A target volume per atom: choosing among crystals that contain indium

We look for a volume per atom of 30.6 Å³, within 0.6 Å³, among 9 crystals that contain indium, calculating one candidate at a time with PBEsol in VASP. The mean atomic mass of every candidate is already known:

```
candidate	mean atomic mass (u)
Zn3In2GeO8 (Cm)	45
AlIn2N3 (Cm)	50
InFeH2S4 (Amm2)	38
Ca2InAgSe4 (I-42m)	77
Sc5In2N7 (I-4m2)	39
GaIn2SbAs2 (I-4m2)	95
InS (NiAs type)	73
Al2InBSb2AsP (Pm)	66
Al2GaInSbAs3 (P2_1)	73
```

Among crystals that contain indium, a higher mean atomic mass mostly goes with a larger volume per atom, according to earlier results. This helps us choose.

We start with Al2InBSb2AsP. Its volume per atom comes out as 23.5 Å³.

Since the value is too low, the next candidate has a higher mean atomic mass: Ca2InAgSe4 with 77 u, giving 30.8 Å³.

That is close enough to the target of 30.6 Å³, so this crystal is the answer.